Goal: find, among 10 crystals of space group C222 that contain arsenic, one with a shear modulus of 28.87 GPa (±0.70 GPa). Each candidate is calculated in turn with PET-OMAD-S in UPET 0.3.1.

Earlier calculations give the mean nearest-neighbour distance of each candidate:

| candidate | mean nearest-neighbour distance (Å) |
|---|---|
| Ga6AsP5 | 2.36 |
| AlIn4BAs6 | 2.41 |
| AlGa2In3As6 | 2.51 |
| Al6AsP5 | 2.38 |
| In4Cu2AsPSe4 | 2.48 |
| Ga4Cu2AsPSe4 | 2.37 |
| Sc4Cu2AsPSe4 | 2.48 |
| Ga6SbAsP4 | 2.40 |
| Al6SbAsP4 | 2.41 |
| In6SbAsP4 | 2.58 |

For crystals of space group C222 that contain arsenic, previous calculations show mean nearest-neighbour distance and shear modulus mostly moving in opposite directions: a larger mean nearest-neighbour distance, a lower shear modulus. The choice follows from that.

Starting with In6SbAsP4: 26.17 GPa.

Too low. A smaller mean nearest-neighbour distance should help, so the next candidate is AlGa2In3As6, with a mean nearest-neighbour distance of 2.51 Å. It gives 29.07 GPa.

So this one matches 28.87 GPa, and the search ends here.